For LiInO2 (I4_1/amd), we search for the biaxial strain in the (001) plane that gives a minimum direct gap of 2.487 eV within 0.010 eV, calculating each setting with PBEsol in VASP 6.6.1. Keep in mind that calculations are available only at 0, +1.2, +2.4 and +3.6 %, so the answer has to be one of these settings.

At +3.6 %, the first calculation yields 2.325 eV. A value that is too low at an extreme setting leaves only one direction open. Accordingly, +2.4 % was examined next, and it gave 2.404 eV. Fitting a straight line to the last two results suggests +1.1 %. Rounding to the nearest available setting, we run +1.2 % and get 2.491 eV. This meets the target of 2.487 eV within the tolerance, so no further runs are needed.